**Selecting from films with (100) faces that contain silicon by work function**

Which of 10 films with (100) faces that contain silicon has a work function of 4.28 eV, within 0.02 eV? We calculate the work function with PBE in VASP, one candidate at a time.

The starting point is the mean nearest-neighbour distance of each candidate, which earlier calculations supply as follows.

```
candidate       crystal structure                    film  mean nearest-neighbour distance (Å)
Pt2Si(100)                 I4/mmm                   9.9 Å                                 2.46
TaWSi4(100)                  Cmmm                   4.6 Å                                 2.58
Ta5Si2As3(100)                  –  9 Å, Si at the surface                                 2.57
TiPtSi2(100)               Pmn2_1                   8.1 Å                                 2.51
Ni2RuSi6(100)              I4/mmm                   5.8 Å                                 2.33
TiVSi3Ge(100)                  C2                   6.2 Å                                 2.50
Fe2SiGe(100)                 P2_1                   4.6 Å                                 2.34
NbWSi4(100)                  C2/m                  16.1 Å                                 2.60
LaIrSi3(100)                 I4mm                   4.3 Å                                 2.55
NiPdSi2(100)                 P2_1                  13.6 Å                                 2.38
```

The choice of the next candidate follows a trend seen in earlier results for films with (100) faces that contain silicon: a larger mean nearest-neighbour distance mostly comes with a smaller work function.

For Ta5Si2As3(100), our first candidate, the calculation yields 4.62 eV. Since the result exceeds the target, the next candidate has a larger mean nearest-neighbour distance. We take NbWSi4(100) (2.60 Å) and find 4.27 eV. The calculation for NbWSi4(100) gives 4.27 eV, which meets the target. The search takes two runs in all.